This search uses PBE in VASP to find out at which strain along [001] under uniaxial stress the density of Nb3Co3Ru5Mo (Pmm2) comes to 10.318 g/cm³, within 0.004 g/cm³. The available settings are limited to -1, 0, +1 and +2 %.

The first run, at 0 %, gives 10.379 g/cm³. So far the result is too high, and stretching a crystal usually lowers its density. That points to +1 %, and the run there gives 10.350 g/cm³. By a linear estimate from the last two points, the target sits at about +2.1 %. The run at +2 %, the closest available, gives 10.318 g/cm³. That falls within tolerance, which finishes the search in three runs.